We searched among 10 crystals of space group Pm that contain nitrogen for one with a formation energy of −0.41 eV/atom, within 0.04 eV/atom, calculating the formation energy with PBE in the unnamed plane-wave code for one candidate at a time. The candidates and their volume per atom, taken from earlier calculations, are summarised in the following table.

```
candidate    volume per atom (Å³)
Ta2WCN2                     11.45
SiGeSn4N8                   15.19
Y2Sc3InN6                   15.04
AlIn5Sb4AsN                 30.15
TiTa2CN2                    11.44
Si3Ge2SnN8                  12.22
AlGaPN                      15.73
V3Bi3N8                     16.78
ZrSi5N8                     11.68
ZrSi2N4                     12.44
```

For crystals of space group Pm that contain nitrogen, a larger volume per atom has mostly been found alongside a higher formation energy in earlier results, which informed the order in which candidates were examined.

1. The first candidate, ZrSi5N8, gives a formation energy of −0.99 eV/atom.
2. This is below the target, so we turned to a crystal with a larger volume per atom, namely V3Bi3N8 (16.78 Å³), which gives 0.02 eV/atom.
3. Going by a linear estimate through the last two results, the target lies at a volume per atom near 14.61 Å³. Among the remaining crystals, Y2Sc3InN6 is closest with 15.04 Å³, and it gives −1.36 eV/atom.
4. A straight line through the last two results puts the target at a volume per atom of about 16.24 Å³. Of the candidates left, AlGaPN comes nearest, with 15.73 Å³. It gives −0.41 eV/atom.

Its value matches the target of −0.41 eV/atom within the tolerance, so this is the crystal that was sought.